At which thickness of a film with (10-10) faces does the net spin moment per atom of MnCrTe2 (P-3m1) reach 1.832 μB, within 0.005 μB? This section answers the question with PBEsol calculations in VASP. Calculations are available only at 3.5, 7.1, 10.6 and 14.2 Å.

The initial run is made at 3.5 Å and gives 1.927 μB. A value that is too high at the extreme setting of the range leaves only one direction open. The search continued with 10.6 Å and obtained 1.845 μB. The direction was right, but the step fell short, so the search proceeds to 14.2 Å. The result is 1.833 μB. This satisfies the tolerance around the target 1.832 μB, and the search concludes after three runs.